Which of 9 crystals that contain platinum has a Debye temperature of 340.31 K, within 10.00 K? The Debye temperature is calculated for one candidate at a time with PET-OMat-S in UPET 0.3.1. Candidates and their volume per atom, from prior calculations:

```
candidate              volume per atom (Å³)
Ni2AuPtSi2 (P3m1)                      14.2
V6PtSi (Pm-3)                          13.4
CoPtGe (half-Heusler)                  15.2
MnCoPt6 (P4mm)                         14.9
CuAuPt4Sn2 (Amm2)                      16.8
Ti4Al7Pt (Pmmm)                        15.8
Al6CuPt3Rh2 (Cmmm)                     14.1
Fe4Ni2PdPt (P4/mmm)                    12.6
HgPt (P4/mmm)                          18.2
```

Earlier results for crystals that contain platinum show that those with a larger volume per atom mostly have a lower Debye temperature. This guides the choice. Starting with CuAuPt4Sn2 gives a Debye temperature of 183.51 K. Since the value is below the target, a candidate with a smaller volume per atom follows: Ni2AuPtSi2, at 14.2 Å³. Result: 272.45 K. The value is below the target, so V6PtSi comes next. Its volume per atom, 13.4 Å³, is smaller, and its result is 466.08 K. From the last two points, a linear estimate points to a volume per atom of roughly 13.9 Å³. Al6CuPt3Rh2, with 14.1 Å³, is the nearest candidate left. Its result is 328.29 K. Outcome: none. Interval for the volume per atom, from the results and the search rule: 13.4 Å³ to 14.1 Å³. Untried candidates in that interval: none. Closest result: Al6CuPt3Rh2, 328.29 K.